**Finding the pressure that gives Ga3Au (Pm-3n) the wanted volume per atom**

The task is to find the pressure that brings the volume per atom of Ga3Au (Pm-3n) to 16.572 Å³, within 0.080 Å³, using r2SCAN+SOC in the unnamed plane-wave code. Here the choice is fixed in advance: a run is possible at 0, 2.5, 5 and 10 GPa and at no other setting.

Our first run is at 0 GPa, and it returns 17.533 Å³. Here is the reasoning. The value is too high, and pressure lowers the volume per atom. Following that, we pick 2.5 GPa and get 16.997 Å³. Put a straight line through the last two results and it crosses the target around 4.5 GPa. The closest setting on offer is 5 GPa, which gives 16.558 Å³. So we are within the tolerance of the target and can stop here.